For SiGe2CN4O2 (P1), the biaxial strain in the (001) plane was sought at which the calculated band gap equals 3.75 eV within 0.01 eV. All runs used LDA in VASP 6.6.1. Prior to computing the properties, each structure was relaxed with PBEsol. Only the settings -3, -2, -1 and 0 % were accessible in the calculations.

The first run, at 0 %, gives 3.60 eV.

At the outermost setting the value already fell short of the target, which leaves settings on one side only. Of these, -2 % is run next, with a result of 3.75 eV.

The result meets the target of 3.75 eV within the tolerance, which ends the search.